This section finds the thickness of a film with (111) faces at which Al3Ni (Cu3Au type) has a surface energy of 0.604 J/m², within 0.004 J/m². The runs use PBE in GPAW. The available runs are limited to 6.7, 8.9, 11.1 and 13.3 Å.

The first setting is 11.1 Å. It gives 0.622 J/m². This lies above the target. To find the direction, a second run is made at 6.7 Å. The result is 0.695 J/m². The result is further from the target than before. The search turns to 13.3 Å, on the other side. It gives 0.606 J/m². The target is met at 13.3 Å, with 0.606 J/m². In total, three runs were made.